At which share of Os replaced by Co does the entropy at 298 K of AlOs (CsCl type) reach 20.64 J/(K·mol of atoms), to within 0.30 J/(K·mol of atoms)? Calculations with PET-OMAD-S in UPET can answer that. The calculations can only be run at a fixed set of settings: 0, 25, 50, 75 and 100 %.

The search opens at 50 %, with a result of 24.43 J/(K·mol of atoms). That is too high, and one run does not show which way to go, so a second run is made at 0 %. It gives 27.52 J/(K·mol of atoms). That move led away from the target. Turning around, a run at 75 % yields 22.69 J/(K·mol of atoms). Closer, but not close enough. Pushing on to 100 % gives 20.83 J/(K·mol of atoms). Close enough: the search is complete.